The question for MgZnO2 (Pmmn) is at which biaxial strain in the (010) plane its in-plane stress reaches -2.528 GPa, within 0.500 GPa. We answer it with PET-OMat-S calculations in UPET 0.3.1. We can run the calculations at -2, -1, +1 and +2 % and at no other settings.

Our first run is at +1 %. It comes out at 2.170 GPa.

So far the result is too high. We know that more stretching needs more tensile stress, so that points to -1 % as the next setting. It gives -2.484 GPa. That result is within the tolerance, which wraps up the search after two runs.